Sought: the share of Cl replaced by Br at which ScAlCl6 (R-3) has a volume per atom of 25.819 Å³, within 0.300 Å³. Calculated with PBE in VASP 6.6.1. Calculations can be run at 0, 33.3, 66.7, 83.3 and 100 % only.

Starting at 83.3 % gives 27.340 Å³. Too high. With one run the direction is unknown, so a second run is made at 33.3 %: 25.018 Å³.

A straight line through the last two runs reaches the target at about 51 %. The nearest available setting, 66.7 %, gives 26.648 Å³. Between the neighbouring settings 33.3 % and 66.7 % the result passes 25.819 Å³ without either coming within the tolerance. The nearest result is 25.018 Å³, for 33.3 %. A straight line between the two gives the target at about 50 %.

The runs, in the order in which they were carried out, are as follows.

| share replaced (%) | volume per atom (Å³) |
|---|---|
| 83.3 | 27.340 |
| 33.3 | 25.018 |
| 66.7 | 26.648 |